At what pressure is the mean nearest-neighbour distance of GeSb2Te2Se2 (R-3m) 2.872 Å, to within 0.002 Å? We find out with MACE-MPA-0 calculations in MACE. Runs are possible only at 0, 1, 2, 3 and 4 GPa.

At 4 GPa, the first result is 2.846 Å. Because pressure usually brings the atoms closer together, a value that is too low calls for a step toward 3 GPa. That run yields 2.854 Å. The last two runs, joined by a straight line, point to about 0.8 GPa. The next run, at 1 GPa, the nearest available setting, gives 2.871 Å. This meets the target of 2.872 Å within the tolerance, and the search stops.